### Target basal-plane Drude plasma energy among crystals of space group P-3m1 that contain nickel

Among 14 crystals of space group P-3m1 that contain nickel, one with a basal-plane Drude plasma energy of 5.68 eV ± 0.10 eV is to be found. r2SCAN calculations in the unnamed code are made for one candidate at a time.

For reference, volume per atom is listed below for all candidates, taken from calculations made earlier.

```
candidate  volume per atom (Å³)
Al3Ni2Rh                   12.3
Ga3Ni2                     13.6
NiAuSn2                    19.5
NiCuSn2                    17.7
NiPdSn2                    18.5
In3Ni2                     17.6
Al3NiCu2                   12.4
Al3CoNi2                   11.6
TiAl3Ni2                   13.4
Al3Ni2                     13.5
NiAgSn2                    19.8
Al2Ni                      13.5
Al3Ni2Ru                   12.3
Al3NiRu2                   12.7
```

Among crystals of space group P-3m1 that contain nickel, a larger volume per atom has mostly been found together with a higher basal-plane Drude plasma energy in earlier results. The choice of the next candidate was guided by this.

For NiCuSn2, the first candidate, a basal-plane Drude plasma energy of 7.65 eV is calculated.

The value lies above the target, and a candidate with a smaller volume per atom is taken: Al3Ni2Rh (12.3 Å³), which gives 6.22 eV.

Since the value is too high, a smaller volume per atom is looked for. Al3CoNi2 (11.6 Å³) is chosen and gives 5.65 eV.

This crystal matches the target of 5.68 eV within the tolerance and is taken as the result of the search.